### Search among crystals that contain zirconium for a specified value of the minimum direct gap

Which of 10 crystals that contain zirconium has a minimum direct gap of 5.524 eV, to within 0.100 eV, is determined by calculating one candidate after another with HSE06 in the unnamed code.

The table below summarizes the mean atomic mass of each candidate, which does not need to be calculated.

\begin{tabular}{lr}
\hline
candidate & mean atomic mass (u) \\
\hline
ScZrTaO6 (P4\_2nm) & 46 \\
ZrO2 (P2\_1/c) & 41 \\
ZrGe2O6 (P-31m) & 37 \\
Zr2N2O (I4/mmm) & 45 \\
Zr4PdPt3Ge4 (P-43m) & 112 \\
MgZrO3 (R-3) & 33 \\
ZrTiO4 (Pc) & 34 \\
ZrO2 (P4\_2/mnm) & 41 \\
Ba2ZrGeO6 (P4/mmm) & 53 \\
SrZrO3 (R-3c) & 45 \\
\hline
\end{tabular}

In earlier results for crystals that contain zirconium, the mean atomic mass and the minimum direct gap mostly change in opposite directions. This relation, limited to crystals that contain zirconium, served as a guide in the search. The first candidate is ScZrTaO6, for which a minimum direct gap of 5.118 eV is obtained. As the value falls short of the target, a candidate with a lower mean atomic mass is chosen, namely ZrO2 (P2_1/c) (41 u), which yields 5.340 eV. The straight line through the latest two results reaches the target near a mean atomic mass of 37 u. ZrGe2O6, whose mean atomic mass of 37 u is the closest of the remaining candidates, is calculated next and gives 5.535 eV. This crystal is thus the one sought, and no further candidates were calculated. In total, three runs were made.